Candidates from a set of 9 crystals of space group R-3m are calculated in turn, with r2SCAN in VASP, until one has a mean nearest-neighbour distance within 0.030 Å of 2.847 Å. For all candidates, the mean atomic mass is known in advance. The values are as follows.

\begin{tabular}{lr}
\hline
candidate & mean atomic mass (u) \\
\hline
Hf3SnS8 & 75.89 \\
NaYbSe2 & 88.50 \\
LuTlS2 & 110.87 \\
Zn2Ga3InO8 & 41.62 \\
Zn6Sb3As & 83.25 \\
V2SiC & 35.49 \\
Ti3Nb2N5 & 39.94 \\
CoCu4 & 62.62 \\
TiPt & 121.47 \\
\hline
\end{tabular}

Among crystals of space group R-3m, a higher mean atomic mass has mostly gone with a larger mean nearest-neighbour distance in earlier results. The choice of candidates follows this. Starting with Hf3SnS8, the result is 2.551 Å. To raise the value, a candidate with a higher mean atomic mass is taken: LuTlS2, at 110.87 u. The result is 2.830 Å. This crystal is the one sought, and the search ends.